The strain along [100] under uniaxial stress that gives Ag2S (Cmcm) a chosen mean nearest-neighbour distance

At what strain along [100] under uniaxial stress does Ag2S (Cmcm) have a mean nearest-neighbour distance of 2.424 Å, within 0.001 Å? PBEsol runs in VASP 6.6.1 are used to find out. At -3, -1.5, 0, +1.5 and +3 % a run is possible, and at no other setting.

A first calculation at 0 % returns 2.417 Å. Current value: too low. It is known that stretching a crystal usually moves its atoms apart. Accordingly, +1.5 % comes next and gives 2.424 Å. That is within the tolerance of the target, so the search ends.